A crystal with the target Debye temperature among crystals that contain sulfur

The aim of this search is a Debye temperature of 263 K within 8 K among 13 crystals that contain sulfur. The Debye temperature of each candidate was calculated individually with PBEsol in VASP 6.6.1.

For reference, the candidates and their volume per atom, known from earlier calculations, are:

| candidate | structure | volume per atom (Å³) |
|---|---|---|
| GaAgHg2Se3S | Cm | 25.673 |
| MgZn2SeS2 | Imm2 | 21.349 |
| Mg4TeS3 | P3m1 | 24.877 |
| Mg2Hg2SeS3 | P3m1 | 24.848 |
| BeHg3S4 | P-43m | 22.056 |
| MgPb2S3 | P-3m1 | 22.919 |
| Rb4SnS4 | P-43m | 33.026 |
| ZnBe3Se2S2 | R3m | 16.834 |
| Hg3Se2S | I-4m2 | 27.818 |
| Mg6Se5S | P-62m | 19.810 |
| BaS3 | P-42_1m | 24.014 |
| Mg3Zn2CdS6 | P3m1 | 21.766 |
| Zn3Cd3SeS5 | P3m1 | 22.470 |

In earlier results for crystals that contain sulfur, the ones whose volume per atom is larger mostly have a Debye temperature that is lower. This trend, which I apply only within crystals that contain sulfur, guided the choice. The first candidate is Hg3Se2S, whose Debye temperature comes out as 151 K. The value is below the target. Moving to a smaller volume per atom, I calculated Zn3Cd3SeS5, whose volume per atom is 22.470 Å³, and found 258 K. The search therefore ends here, with this crystal as the one sought.